Using PBE+D3 in VASP 6.6.1, I search for the biaxial strain in the (001) plane that gives BN (zinc blende) a mean nearest-neighbour distance of 1.579 Å, with a tolerance of 0.002 Å. Runs are possible at -1.5, 0, +1.5 and +3 %, and at no settings outside this list.

The first run, at +3 %, gives 1.590 Å. So far the result has been too high. Stretching a crystal usually moves its atoms apart, which is why I chose +1.5 % for the next run. The result was 1.578 Å. The search is complete after two runs, as the result falls within the tolerance.